Calculations with PBEsol in VASP are used to determine the pressure at which NiPtSi (half-Heusler) reaches a maximum zone-centre phonon frequency without LO shift of 286.8 cm⁻¹, allowing a deviation of 1.0 cm⁻¹. Calculations are available only at 0, 2.5, 5 and 10 GPa, so the answer can be given only in terms of these settings.

The first run, at 0 GPa, gives 280.4 cm⁻¹. With the first run at one end of the range producing a value that was too low, only settings lying on one side were left to examine. Of these, 2.5 GPa came next, and the result was 287.4 cm⁻¹. No further calculation is required, as this result already lies within the tolerance.